Picking a crystal from crystals of three elements by its maximum zone-centre phonon frequency without LO shift

In this example we had 11 crystals of three elements and wanted to find one with a maximum zone-centre phonon frequency without LO shift of 327.01 cm⁻¹, within 20.00 cm⁻¹. We calculated the maximum zone-centre phonon frequency without LO shift with r2SCAN+D3(BJ) in the unnamed code, one candidate at a time.

For each candidate, the mean nearest-neighbour distance was available from earlier calculations, and we gathered these values into the table below.

```
candidate         structure  mean nearest-neighbour distance (Å)
AlAgSe2                P3m1                               2.5346
CaHBr                P4/nmm                               2.5384
BiTeBr               P6_3mc                               3.0482
HfSiSe4            I4_1/amd                               2.3387
AlAgO2                 P3m1                               1.9678
HfTiTe6                  Pm                               2.8425
Ga2InN3               I-4m2                               1.9862
In4AsP3                  Cm                               2.5540
Zr3SeS5                  R3                               2.5751
Al4AsP3                  Cm                               2.3699
TaAgO3     cubic perovskite                               2.1376
```

We used a trend seen in earlier results for crystals of three elements: those with a larger mean nearest-neighbour distance mostly had a lower maximum zone-centre phonon frequency without LO shift. This guided which candidate we picked.

1. We began with Ga2InN3 and obtained a maximum zone-centre phonon frequency without LO shift of 669.53 cm⁻¹.
2. The last value was too high, so we looked for a larger mean nearest-neighbour distance. With 2.3699 Å, Al4AsP3 fit, and it gave 442.30 cm⁻¹.
3. A straight line through the last two results put the target at a mean nearest-neighbour distance of about 2.5646 Å. Of the candidates left, Zr3SeS5 came nearest (2.5751 Å), and it gave 324.22 cm⁻¹.

The value lay within the tolerance, so this crystal was the one, and the search was complete after three runs.